### Target maximum zone-centre phonon frequency without LO shift for GaSb (I-4m2) and the strain along [110] under uniaxial stress that yields it

This entry searches for the strain along [110] under uniaxial stress at which GaSb (I-4m2) has a maximum zone-centre phonon frequency without LO shift of 154.3 cm⁻¹, within 0.5 cm⁻¹. All runs use PBEsol in VASP 6.6.1. Runs are available only at -2.25, -1.5, -0.75 and 0 %.

First run: 0 %, giving 147.9 cm⁻¹. The first run used the setting at the end of the range, and its value was too low. Only settings on one side remain. The next run uses −0.75 % and gives 151.2 cm⁻¹.

A straight line through the last two runs reaches the target at about −1.45 %. The nearest setting available is −1.5 %. It gives 154.4 cm⁻¹. This meets the target. At −1.5 % the value is 154.4 cm⁻¹. The search took three runs.